## Screening crystals that contain silver by bulk modulus

The task was to find, among 13 crystals that contain silver, one whose bulk modulus was 205.0 GPa within 4.0 GPa. Candidates were calculated one at a time with PBE in GPAW 26.7.0. Earlier calculations had given the formation energy for every candidate, as listed below.

| candidate | structure | formation energy (eV/atom) |
|---|---|---|
| AlGaAg2Te4 | I-4 | -0.328 |
| LiAlAg2 | P4/mmm | -0.189 |
| InAgSn | P3m1 | 0.052 |
| Cs2CuAgO2 | C2/m | -0.859 |
| NaAgTe | P4/nmm | -0.548 |
| Ag3Au | Cu3Au type | -0.049 |
| MgAg | CsCl type | -0.254 |
| ZrCu2Ag | Heusler | -0.098 |
| Ag3I2Br | P-3m1 | -0.309 |
| CuAgBr2 | R3m | -0.356 |
| LiAg3Cl4 | C2/m | -0.785 |
| TaCo2Ag | P4/mmm | 0.090 |
| NaAgCl2 | P4/mmm | -1.155 |

Among crystals that contain silver, earlier results had shown that the bulk modulus was mostly higher where the formation energy was higher. We used this to pick candidates.

The search began with LiAlAg2, at 68.4 GPa.

Too low: the next choice was TaCo2Ag, whose formation energy was higher at 0.090 eV/atom. The result was 206.4 GPa.

This was the crystal being looked for, and the search ended there.